Zn2GeSnN4 (Pc): pressure required for a specified mean nearest-neighbour distance

The task is to find the pressure at which the mean nearest-neighbour distance of Zn2GeSnN4 (Pc) reaches 1.934 Å, within 0.001 Å. Each run is a PBE calculation in the unnamed plane-wave code. The set of permitted settings is limited to 0, 2.5, 5 and 7.5 GPa.

The initial run is made at 0 GPa and gives 1.951 Å. The current value is too high. Since pressure usually brings the atoms closer together, the next run uses 5 GPa, which gives 1.934 Å. The target of 1.934 Å is met within the tolerance after two runs.